Calculations with PBEsol, performed in VASP, are used to find the biaxial strain in its plane at which VClO (single layer) has a density of states near the Fermi level of 0.85 states/eV per atom, allowing a deviation of 0.01 states/eV per atom. Calculations are available only at the settings -2.4, -1.2, 0, +1.2 and +2.4 %.

Starting at 0 %, the calculation produces 0.80 states/eV per atom. The first result falls short of the target. To learn which way the value changes, a second run is made at −1.2 %, and it yields 0.85 states/eV per atom. This is close enough to the target of 0.85 states/eV per atom, and the search stops.